Data on crystals that contain gallium: selection by minimum direct gap

Which of 10 crystals that contain gallium has a minimum direct gap of 2.504 eV, within 0.100 eV? The minimum direct gap is calculated for one candidate at a time, with r2SCAN in VASP. The following table lists the candidates together with their mean nearest-neighbour distance, taken from earlier calculations.

| candidate | mean nearest-neighbour distance (Å) |
|---|---|
| GaIn2P3 (Imm2) | 2.428 |
| AlGa2N3 (P-3m1) | 2.071 |
| Y3ScGa2N6 (Pmmm) | 2.323 |
| ScGaIn2N4 (I-4m2) | 2.179 |
| Al3GaSb2AsP (Pm) | 2.473 |
| Zn2GaAgS4 (Pmn2_1) | 2.322 |
| AlGaIn4P6 (Cm) | 2.468 |
| Sr3Ga2O6 (I4/mmm) | 2.079 |
| Al3GaO6 (Cm) | 1.814 |
| AlGa3O6 (R-3) | 1.903 |

A trend known from earlier results for crystals that contain gallium was used: a larger mean nearest-neighbour distance mostly goes with a smaller minimum direct gap.

First, Zn2GaAgS4 is calculated, giving a minimum direct gap of 2.173 eV. A crystal with a smaller mean nearest-neighbour distance is required, as the last value is too low. Sr3Ga2O6, whose mean nearest-neighbour distance is 2.079 Å, yields 2.481 eV. The target of 2.504 eV is matched within the tolerance by this crystal, and the search was closed after two runs.